**A survey of crystals that contain lead for a prescribed density of states near the Fermi level**

The search covers 14 crystals that contain lead, of which one with a density of states near the Fermi level of 0.493 states/eV per atom, to within 0.020 states/eV per atom, is required. Each candidate is calculated individually with r2SCAN in VASP 6.6.1. These calculations start from structures that had already been relaxed with PBE. Known values of the mean atomic mass for all candidates are collected in the table below.

```
candidate	structure	mean atomic mass (u)
SiSnPbC	P3m1	91.5
Li4Au2GePb	R3m	87.7
Zr3Ta3Pb4	Amm2	164.5
AgPb	CsCl type	157.5
Ag2SnPbS4	C2/m	83.7
Ge3Pb2C3	P3m1	83.5
SnPbBiSb	R3m	164.2
TaSnPbC	P3m1	129.7
Li4Au2SnPb	R3m	93.5
GePb3C2	P3m1	119.7
La2AlPtPb2	Imm2	152.4
GePbAsN	P3m1	92.2
TiRuPb2O6	Pmm2	65.9
TaGe2Pb2C	P3m1	125.4
```

Among crystals that contain lead, a higher mean atomic mass has in earlier results mostly gone together with a higher density of states near the Fermi level. The search draws on this tendency.

The search begins with AgPb, whose density of states near the Fermi level is calculated to be 0.348 states/eV per atom.

To raise the result, the search moves to a higher mean atomic mass, selecting Zr3Ta3Pb4 (164.5 u). The value obtained is 0.489 states/eV per atom.

This crystal thus satisfies the criterion, and the search ends here.